**Selecting from crystals of space group F-43m by band gap**

This section describes a search among 11 crystals of space group F-43m for a band gap of 4.476 eV, within a tolerance of 0.200 eV. Each candidate was calculated in turn with LDA as implemented in GPAW. Before these calculations, the structures were relaxed with a different method, r2SCAN.

The following table gives the known mean atomic mass of each candidate.

```
candidate   mean atomic mass (u)
KBaTiNbO6                     41
KBaZrNbO6                     46
AuHg2Bi                      202
BeSO4                         18
ZnSO4                         27
GeSn14C                      109
CsTlSnCl6                     74
ZnIn4CdO8                     55
KBaHfNbO6                     54
BaSrTiNbO6                    46
NaCaHfNbO6                    43
```

In earlier results for crystals of space group F-43m, the mean atomic mass and the band gap mostly move in opposite directions, so that a higher mean atomic mass goes with a smaller band gap. We use this to pick candidates.

1. A first calculation for BeSO4 gives 5.985 eV.
2. This is above the target, so we turned to ZnIn4CdO8, whose mean atomic mass of 55 u is higher. Its result is 1.027 eV.
3. Fitting a straight line to the last two results gives a mean atomic mass of about 29 u for the target. The next candidate is ZnSO4 (27 u), the nearest one remaining, which gives 4.453 eV.

This crystal satisfies the target of 4.476 eV, which ends the search.